A screen of crystals that contain hafnium for a desired density of states near the Fermi level

The question addressed here is which of 9 crystals that contain hafnium has a density of states near the Fermi level of 0.418 states/eV per atom, within 0.050 states/eV per atom. The density of states near the Fermi level is calculated with RPBE in PySCF for one candidate at a time. Structural relaxation had been performed earlier with PBEsol, and the resulting crystal structures were used as they were. The table below lists the candidates together with their mean atomic mass, which is already known.

\begin{tabular}{lr}
\hline
candidate & mean atomic mass (u) \\
\hline
Hf3Ta2 (P3m1) & 179 \\
HfFeGe (P-62m) & 102 \\
HfNbSn2O6 (P4/mmm) & 60 \\
HfC (P6\_3/mmc) & 95 \\
Hf3Nb2 (P3m1) & 144 \\
Hf3Ru3BiAsP (P-6) & 128 \\
Hf3P2S3 (P-62m) & 87 \\
HfTi3Si4 (Pmmm) & 54 \\
HfTa3Si4 (Pmmm) & 104 \\
\hline
\end{tabular}

For crystals that contain hafnium, earlier results indicate that a higher mean atomic mass mostly comes with a higher density of states near the Fermi level. This relation is used to direct the search.

The search begins with Hf3Nb2, whose density of states near the Fermi level comes out as 1.287 states/eV per atom.

The result lies above the target, so the next candidate should have a lower mean atomic mass. This is HfNbSn2O6, whose mean atomic mass is 60 u, and it yields 0.346 states/eV per atom.

The result is too low, so a candidate with a higher mean atomic mass is needed, and HfC, at 95 u, gives 0.079 states/eV per atom.

Contrary to what the rule of thumb suggests, the value for HfC lies further from the target, and the mean atomic mass clearly does not account for everything. The search proceeds nonetheless. Because the value is below the target, Hf3Ru3BiAsP is tried next, since its mean atomic mass of 128 u is higher. It returns 0.447 states/eV per atom.

This crystal is therefore the one that was sought, and the search ends here.